Which of the crystals that contain indium has the wanted volume per atom

The question is this. Which of 9 crystals that contain indium has a volume per atom of 10.36 Å³, within 0.60 Å³? The volume per atom is calculated for one candidate at a time, with MACE-MPA-0+D3(BJ) in MACE.

For every candidate, the mean atomic mass is already known. The table lists it.

<table>
<tr><th>candidate</th><th>mean atomic mass (u)</th></tr>
<tr><td>AlGaIn8As10 (Cm)</td><td>88.22</td></tr>
<tr><td>GaIn5As6 (Pm)</td><td>91.11</td></tr>
<tr><td>YInN2 (P4/nmm)</td><td>57.94</td></tr>
<tr><td>AlInAg2O4 (P-6m2)</td><td>52.69</td></tr>
<tr><td>Al3In3SbAs2P3 (Cm)</td><td>65.83</td></tr>
<tr><td>Sc4Al2GaInO12 (R3)</td><td>30.52</td></tr>
<tr><td>Rb2InAgF6 (Fm-3m)</td><td>50.76</td></tr>
<tr><td>In2CdSe2S2 (C2)</td><td>80.59</td></tr>
<tr><td>Ga4InAs2P3 (R3m)</td><td>63.65</td></tr>
</table>

Among crystals that contain indium, a higher mean atomic mass mostly goes with a larger volume per atom. We use this to guide the search.

First, AlGaIn8As10 is calculated. Its volume per atom is 27.47 Å³. This is too high. The next candidate should have a lower mean atomic mass. We take Sc4Al2GaInO12, with a mean atomic mass of 30.52 u. It gives 10.70 Å³. The result matches the target of 10.36 Å³. This crystal is the one sought.